### Finding the biaxial strain in the (0001) plane at which WSeS (P-6m2) reaches a target band gap

We look for the biaxial strain in the (0001) plane at which WSeS (P-6m2) has a band gap of 0.578 eV. A difference of 0.003 eV is allowed. The runs use PBE+D3(BJ) in VASP. The available settings are -2.4, -1.2, 0, +1.2 and +2.4 %. Runs at any other setting are not possible.

We start at 0 %. The result is 0.569 eV. We are below the target. To find the direction, we also run at +1.2 %. This gives 0.568 eV. This moved away from the target. The next run is at -1.2 %, on the other side. The result is 0.577 eV. It is within the tolerance. So three runs were enough to reach the target.